We search 16 films that contain selenium for one with a minimum direct gap of 1.60 eV, give or take 0.06 eV, running PBEsol in VASP for one candidate at a time. Earlier calculations supply the mean nearest-neighbour distance of the candidates. They appear in the following table.

| candidate | crystal structure | film | mean nearest-neighbour distance (Å) |
|---|---|---|---|
| Zn4CdSe5(100) | I-4m2 | 4.0 Å | 2.3879 |
| Te2Se(100) | C2 | 7.2 Å | 2.6354 |
| Sb2TeSeS(010) | P2_1/m | 8.1 Å | 2.5644 |
| SnPb4Te4Se(11-20) | R3m | 6.8 Å | 2.8932 |
| CsInSe3(100) | P2_1/c | 8.0 Å | 2.7156 |
| ZnCd2SeS2(100) | I-4m2 | 4.1 Å | 2.3734 |
| GaAgSe2(110) | I-42d | 8.4 Å | 2.4220 |
| Cd3Se2S(010) | Imm2 | 19.1 Å | 2.5522 |
| Pb4Te2SeS(010) | C2/m | 4.4 Å | 2.8249 |
| Ga2SeS(110) | Pmn2_1 | 10.4 Å | 2.3321 |
| Pb4TeSe2S(001) | C2/m | 21.3 Å | 2.9006 |
| ZnSe(10-10) | P6_3mc | 6.9 Å | 2.3575 |
| MgPbSeS(11-20) | P-6m2 | 5.9 Å | 2.6346 |
| ZnCdTeSe(11-20) | R3m | 6.4 Å | 2.4991 |
| CsHgSe(001) | – | 7 Å, Cs at the surface | 2.9594 |
| NaLiSb2Se4(010) | Cm | 11.5 Å | 2.6192 |

Among films that contain selenium, a larger mean nearest-neighbour distance mostly goes with a smaller minimum direct gap, according to earlier results. The search uses this to pick candidates.

Pb4TeSe2S(001) goes first, with a minimum direct gap of 0.62 eV. We need a higher value and turn to ZnCdTeSe(11-20), with a smaller mean nearest-neighbour distance of 2.4991 Å. It returns 1.54 eV. The result meets the target of 1.60 eV, so this crystal is the answer.